Identifying a crystal with a given mean nearest-neighbour distance among crystals that contain gallium

Sequential PBEsol calculations in SIESTA are used to identify, among 15 crystals that contain gallium, a crystal with a mean nearest-neighbour distance of 2.3443 Å within 0.0400 Å. For guidance, the already known mean atomic mass of the candidates is tabulated below.

\begin{tabular}{lrr}
\hline
candidate & structure & mean atomic mass (u) \\
\hline
Ga2B2Sb3As & Pm & 75 \\
AlGaAsN & Pm & 46 \\
Sc2Ga2As3N & I4/mmm & 59 \\
GaSbAs2 & R3m & 85 \\
GaAuTe2 & R-3m & 130 \\
GaIn5N6 & P3m1 & 61 \\
Li8AlGaIn4As2 & C2/m & 48 \\
GaIn2Sb3 & P-3m1 & 111 \\
GaIn3Sb4 & R3m & 113 \\
LiGaO2 & P4/mmm & 27 \\
Al2GaInN4 & P3m1 & 37 \\
GaInAsN & Pmm2 & 68 \\
Ga2InBN4 & Cm & 40 \\
Li2GaPt & F-43m & 70 \\
TiTaGaO6 & P4\_2nm & 44 \\
\hline
\end{tabular}

Previous results for crystals that contain gallium establish a tendency for the mean nearest-neighbour distance to be larger where the mean atomic mass is higher. The search makes use of this. The first candidate, LiGaO2, gives a mean nearest-neighbour distance of 1.9190 Å. The last value lies below the target. Moving to a higher mean atomic mass, GaIn5N6 (61 u) is calculated, and 2.1146 Å is obtained. The last two points, taken as linear, give a mean atomic mass of about 101 u for the target. The nearest remaining candidate, GaIn2Sb3 with 111 u, gives 2.9462 Å. A linear estimate in mean atomic mass gives about 75 u. The best match left is Ga2B2Sb3As (75 u), with 2.3538 Å. The crystal therefore matches the target of 2.3443 Å within tolerance, after four runs.